### Adjusting strain along [0001] under uniaxial stress to reach a target uniaxial stress for Co2Ni2CuPd (P3m1)

This search looks for the strain along [0001] under uniaxial stress at which the uniaxial stress of Co2Ni2CuPd (P3m1) equals 4.47 GPa within 0.50 GPa. Each run is an EAM calculation in LAMMPS. Calculations can be run at -2, -1, +1 and +2 %, but not at values in between or beyond these.

Starting at -1 %, I get -2.34 GPa.

At this point the result was too low. It is known that more stretching needs more tensile stress, so the next run used +2 % and gave 4.42 GPa.

The search is complete after two runs, as the result falls within the tolerance.